Goal: a volume per atom of 20.27 Å³ (tolerance 0.04 Å³) for Cu3TeS3Cl (R3m), by adjusting the biaxial strain in the (0001) plane. Method: SevenNet-0 in SevenNet 0.13.0. My runs are restricted to a fixed set of settings, namely -1.6, -0.8, 0, +0.8 and +1.6 %.

I began with a run at 0 %, which gave 20.48 Å³. The value so far is too high. Since stretching a crystal usually gives it more volume, I moved to -1.6 %, which gave 20.04 Å³. The linear estimate from the two latest runs is -0.76 %. Taking the nearest setting, -0.8 %, I obtained 20.27 Å³. The result lies within the tolerance of the target, so no further runs are needed.